We looked for the pressure at which the volume per atom of Ti3AlN (Pm-3m) comes to 13.828 Å³, allowing a tolerance of 0.030 Å³. Each run used PET-MAD-S 1.6 in UPET. Calculations are available only at the following settings: 0, 1.5, 3 and 6 GPa.

At 0 GPa, the starting point, the result is 13.971 Å³. The value so far is too high. Since pressure lowers the volume per atom, the next setting to try is 3 GPa, which gives 13.679 Å³.

A straight line through the last two runs reaches the target at about 1.5 GPa. The nearest available setting is 1.5 GPa, which gives 13.821 Å³. That meets the target within the tolerance, which ends the search after three runs.